### Search over pressure for a set density of NbAlRu2 (Heusler)

At what pressure does the density of NbAlRu2 (Heusler) reach 9.33 g/cm³, within 0.01 g/cm³? To be settled by r2SCAN calculations in VASP. Only 0, 1.5, 3 and 4.5 GPa can be run, and nothing else is available.

The first calculation, at 0 GPa, comes out at 9.17 g/cm³. As the value is too low and pressure raises the density, the search moves to 3 GPa. This gives 9.28 g/cm³.

The last two runs, joined by a straight line, meet the target at roughly 4.4 GPa. Using 4.5 GPa, the nearest available, gives 9.33 g/cm³. Inside the tolerance, so search finished. Total: three runs.

The table below gives every run, in the order carried out.

```
pressure (GPa)  density (g/cm³)
0                          9.17
3                          9.28
4.5                        9.33
```